The question addressed was at what biaxial strain in the (001) plane the volume per atom of ZrHfTi2Si8 (Cm) would be 15.581 Å³, with a tolerance of 0.010 Å³. It was answered by a series of PBE calculations in VASP 6.6.1. Runs were possible only at the following settings: -0.5, 0, +0.5 and +1 %.

The first run, at 0 %, gave 15.485 Å³. The current value was too low, and because stretching a crystal usually gives it more volume, the search turned to the side this implied. At +1 % the result was 15.685 Å³. The last two results, joined by a straight line, pointed to roughly +0.48 %. Since +0.5 % was the nearest available setting, the run was made there, giving 15.585 Å³. As this was within the tolerance, the search stopped at that point.